**Band gap of PbSb2O6 (P-31m) as a function of biaxial strain in the (0001) plane**

At what biaxial strain in the (0001) plane does the band gap of PbSb2O6 (P-31m) come to 3.355 eV, within 0.040 eV? To answer this, we carried out LAK calculations with VASP 6.6.1. Runs could be performed only at -4.5, -3, -1.5 and 0 %.

The first run, at 0 %, gives 2.851 eV.

Because the first run was made at an extreme setting and its value came out too low, the search can move in one direction only. With −3 %, the result is 3.348 eV. This is within the tolerance, so the search is complete.